This entry determines, by calculations with PBEsol in VASP, the strain along [010] under uniaxial stress that brings the minimum optical phonon frequency of Si2N2O (Cmc2_1) to 164 cm⁻¹ within 1 cm⁻¹. Runs can be performed only at 0, +1, +2 and +3 %.

The first calculation, at 0 %, yields 176 cm⁻¹. At the extreme setting used first, the value was too high. This leaves only the settings on one side to be tried. The run at +1 % gives 171 cm⁻¹.

Linear estimation from the last two runs suggests +2.4 %. Taking the nearest available setting, +2 %, one obtains 168 cm⁻¹. A straight line through the last two runs reaches the target at about +3.3 %. The nearest available setting, +3 %, gives 164 cm⁻¹. The result meets the target within the tolerance, and the search stops here, after four runs.